Search of crystals of three elements for a wanted maximum zone-centre phonon frequency without LO shift

It was to be found which of 13 crystals of three elements reaches a maximum zone-centre phonon frequency without LO shift of 358 cm⁻¹, within 30 cm⁻¹. For this, the candidates were calculated one at a time with PET-OMat-S, using UPET.

From earlier calculations, the following values of mean nearest-neighbour distance are available for the candidates:

```json
[
  {"candidate": "LaGdCo4", "structure": "F-43m", "mean nearest-neighbour distance (Å)": 2.695},
  {"candidate": "LaLuH6", "structure": "R-3m", "mean nearest-neighbour distance (Å)": 2.208},
  {"candidate": "Co3Ni3Pt2", "structure": "P4mm", "mean nearest-neighbour distance (Å)": 2.559},
  {"candidate": "TiNb3N2", "structure": "Imm2", "mean nearest-neighbour distance (Å)": 2.085},
  {"candidate": "Y3Sc4N7", "structure": "Cm", "mean nearest-neighbour distance (Å)": 2.279},
  {"candidate": "CaPbH4", "structure": "Pmn2_1", "mean nearest-neighbour distance (Å)": 2.288},
  {"candidate": "Al4NiRu", "structure": "R-3m", "mean nearest-neighbour distance (Å)": 2.479},
  {"candidate": "La2Nb2O9", "structure": "C2/m", "mean nearest-neighbour distance (Å)": 2.025},
  {"candidate": "MgCuO2", "structure": "Pmn2_1", "mean nearest-neighbour distance (Å)": 1.961},
  {"candidate": "Y5InN6", "structure": "C2/m", "mean nearest-neighbour distance (Å)": 2.421},
  {"candidate": "ZnBe4Ag", "structure": "F-43m", "mean nearest-neighbour distance (Å)": 2.353},
  {"candidate": "Cs4Ge3S3", "structure": "Fmm2", "mean nearest-neighbour distance (Å)": 2.859},
  {"candidate": "Si4Ge5Pb", "structure": "Cm", "mean nearest-neighbour distance (Å)": 2.446}
]
```

Earlier results for crystals of three elements show that those with a larger mean nearest-neighbour distance mostly have a lower maximum zone-centre phonon frequency without LO shift, and this was used to guide the choice of candidates.

First, MgCuO2 was calculated, with a result of 547 cm⁻¹. Too high a result was obtained, and the next candidate, LaLuH6, was picked for its larger mean nearest-neighbour distance of 2.208 Å. Its result is 1152 cm⁻¹. For LaLuH6, the result went the wrong way, which shows that the mean nearest-neighbour distance does not decide everything. The search was continued from there. To bring the result down, Cs4Ge3S3 was taken next, as its mean nearest-neighbour distance of 2.859 Å is larger. It gave 352 cm⁻¹. This crystal is therefore the one that was looked for, and the search was ended there.